Task: among 12 crystals that contain calcium, find one with a formation energy of -2.9235 eV/atom, within 0.0600 eV/atom. Each candidate is calculated separately with SevenNet-0+D3(BJ) in SevenNet 0.13.0.

From earlier calculations, the volume per atom is already known for each candidate:

```
candidate,structure,volume per atom (Å³)
CaPbF4,P4/nmm,15.639
CaTi2PbO6,P4/mmm,11.889
SrCaZr2O6,Cmmm,13.779
CaHfO2F2,R3m,12.234
Ca2NbBiO6,Amm2,21.321
Ca2Cl2O,Cmmm,20.031
ThCaBr6,Pmma,28.813
K2CaH2Br2,P4/mmm,27.846
Ca3GeO,Pm-3m,20.498
CaSn2PbO6,P4/mmm,13.488
Ca12BiSb3P2O3,Fmm2,23.923
Ca2ScTaO6,P4/mmm,12.948
```

Earlier results for crystals that contain calcium show that those with a larger volume per atom mostly have a higher formation energy, and this guides the choice.

First, ThCaBr6 is calculated, giving -2.1109 eV/atom. That is too high, so the next candidate should have a smaller volume per atom: Ca2NbBiO6, with 21.321 Å³. It gives -2.3968 eV/atom. Since the result is too high, we pick a crystal with a smaller volume per atom, namely CaPbF4 (15.639 Å³), and get -2.9612 eV/atom. The search among the candidates therefore ends with this crystal, whose result lies within the tolerance.